We sought the crystal among 12 films that contain carbon whose work function is 2.8 eV, within 0.1 eV. The work function was calculated for one candidate at a time with PBE in Quantum ESPRESSO.

The following table reports, for each candidate, the mean nearest-neighbour distance obtained in earlier calculations.

```
candidate       crystal structure    film  mean nearest-neighbour distance (Å)
TaNbCN(010)                    Cm   4.5 Å                                2.096
Zr4CN3(11-20)                R-3m   8.2 Å                                2.198
Nb2CO(10-10)                 R-3m   3.7 Å                                2.127
SiPbC2(11-20)                 R3m   8.5 Å                                1.958
HfTi2CN2(110)              I4/mmm   6.6 Å                                2.102
Zr3Ti2VC6(010)               C2/m  14.3 Å                                2.142
Ti2CN(10-10)                 R-3m   5.2 Å                                1.953
Hf5CN4(110)                  I4/m  20.4 Å                                2.220
ScTiCN(11-20)                 R3m   4.7 Å                                2.060
Ti4CN(100)                   C2/m   4.5 Å                                2.114
TaVC2(11-20)                 R-3m   6.2 Å                                2.029
Hf2Ti2CN(010)                Cmmm  11.4 Å                                2.154
```

For films that contain carbon, earlier results indicate that the work function is mostly smaller where the mean nearest-neighbour distance is larger. The choice of candidates follows this trend.

Ti4CN(100) was calculated first and gave a work function of 3.8 eV.

Since the value was above the target, we chose a crystal with a larger mean nearest-neighbour distance. The choice was Hf5CN4(110), at 2.220 Å, which gave 2.6 eV.

A linear estimate from the last two results places the target near a mean nearest-neighbour distance of 2.202 Å. The closest remaining candidate is Zr4CN3(11-20) (2.198 Å), which gave 2.8 eV.

It is therefore the crystal that was looked for. The search required three runs.